The question is which of 11 crystals of space group R-3 has a bulk modulus of 103.22 GPa, within 4.00 GPa. We calculate the bulk modulus one candidate at a time with PBE in the unnamed code.

For each candidate, the mean nearest-neighbour distance from earlier calculations is listed below.

| candidate | mean nearest-neighbour distance (Å) |
|---|---|
| MgCuO3 | 1.9612 |
| GaInO3 | 2.0100 |
| HfFeO3 | 2.0608 |
| Li2TaNbO6 | 1.9986 |
| HfNiO3 | 2.0511 |
| KSbO3 | 2.1459 |
| LiNbO3 | 1.9477 |
| Li2TaAsO6 | 1.8936 |
| GaInSe3 | 2.6191 |
| TiNiO3 | 1.9151 |
| La2FeBiO6 | 2.1557 |

Within crystals of space group R-3, the bulk modulus is mostly lower when the mean nearest-neighbour distance is larger, based on earlier results. We lean on that here. The first candidate is Li2TaNbO6, and its bulk modulus comes out at 141.83 GPa. Above target, so on to La2FeBiO6, where the mean nearest-neighbour distance is larger (2.1557 Å). It gives 102.85 GPa. So this is the one, and the search ends here.